Using LDA in Quantum ESPRESSO 7.5, we calculate the formation energy of one candidate after another from 9 crystals of space group Cmme until one comes within 0.03 eV/atom of 0.22 eV/atom. The mean atomic mass of each candidate is known already. The values are these:

| candidate | mean atomic mass (u) |
|---|---|
| CuW | 123.69 |
| CuAgO | 62.47 |
| AgW | 145.86 |
| InCuO | 64.79 |
| CuAuO | 92.17 |
| TiMo | 71.91 |
| InAgO | 79.56 |
| AlW | 105.41 |
| InAuO | 109.26 |

For crystals of space group Cmme, previous results indicate that the formation energy is mostly higher where the mean atomic mass is higher. The search makes use of this when choosing the next crystal.

1. The search begins with AlW, for which the calculation gives 0.09 eV/atom.
2. Since the value falls short of the target, the next candidate should have a higher mean atomic mass. This is CuW, at 123.69 u, which yields 0.23 eV/atom.

This crystal meets the requirement, and the search is complete.